## Search for a surface energy target among films with (0001) faces

Among 9 films with (0001) faces, a crystal is sought whose surface energy is 2.0 J/m² ± 0.1 J/m². Candidates are calculated one by one with SevenNet-0+D3(BJ) in SevenNet 0.13.0.

For each candidate, the mean nearest-neighbour distance is available from earlier calculations. The values are these:

| candidate | crystal structure | film | mean nearest-neighbour distance (Å) |
|---|---|---|---|
| Ga2O3(0001) | R-3c | 9.0 Å | 1.889 |
| GaInO3(0001) | R-3 | 4.7 Å | 2.011 |
| GeO2(0001) | P3_221 | 5.7 Å | 1.710 |
| SiO2(0001) | P3_221 | 9.1 Å | 1.597 |
| SnO2(0001) | P3_221 | 8.3 Å | 1.961 |
| Al2O3(0001) | R-3c | 8.7 Å | 1.797 |
| Gd2O3(0001) | P-3m1 | 17.5 Å | 2.312 |
| Si3N4(0001) | P6_3/m | 7.3 Å | 1.673 |
| In2O3(0001) | R-3c | 4.9 Å | 2.042 |

Rule from earlier results, limited to films with (0001) faces: a larger mean nearest-neighbour distance mostly goes with a lower surface energy. This rule guides the choice. Run 1: Ga2O3(0001), 1.2 J/m². Since the value lies below the target, Si3N4(0001) is chosen for its smaller mean nearest-neighbour distance of 1.673 Å. It yields 3.0 J/m². A linear estimate gives about 1.793 Å for the mean nearest-neighbour distance required. Among the candidates not yet calculated, Al2O3(0001) is closest at 1.797 Å. Its result is 2.0 J/m². With this result the crystal matches the target of 2.0 J/m² within the tolerance, and the search stops.